Searching crystals that contain bismuth for a target bulk modulus

Which of 12 crystals that contain bismuth has a bulk modulus of 14.22 GPa, within 1.00 GPa? To find out, I calculated the bulk modulus with PET-OMat-S+D3(BJ) in UPET 0.3.1 for one candidate after another. For reference, this table shows the formation energy of each candidate from earlier calculations.

| candidate | structure | formation energy (eV/atom) |
|---|---|---|
| Bi2Sb2Te3SeS2 | Cm | -0.24 |
| Cs5Sr2Bi2Sb | I4mm | -0.55 |
| InBiSe3 | P2_1/m | -0.45 |
| Al3In3Bi3As2P | Cm | -0.02 |
| BiSbTe3 | P2/m | -0.17 |
| AlGaBiSb | I2_12_12_1 | 0.04 |
| In4Bi2Te8Se | Cm | -0.25 |
| Bi2Sb2Se3S3 | R3m | -0.35 |
| Bi4TeSeS4 | Cm | -0.37 |
| Bi4Se5S | C2/m | -0.41 |
| BiSbSe2I2 | Pmn2_1 | -0.53 |
| Bi2Sb2Te5Se | P2/m | -0.21 |

For crystals that contain bismuth, the earlier data suggest a pattern: the formation energy and the bulk modulus mostly rise together. So when I needed a higher bulk modulus, I looked at candidates with a higher formation energy.

1. I started with BiSbTe3, whose bulk modulus came out as 36.04 GPa.
2. To bring the value down, I turned to a crystal with a lower formation energy. That was Cs5Sr2Bi2Sb, at -0.55 eV/atom, which gave 14.76 GPa.

This crystal is the one I was looking for, so the search ends here.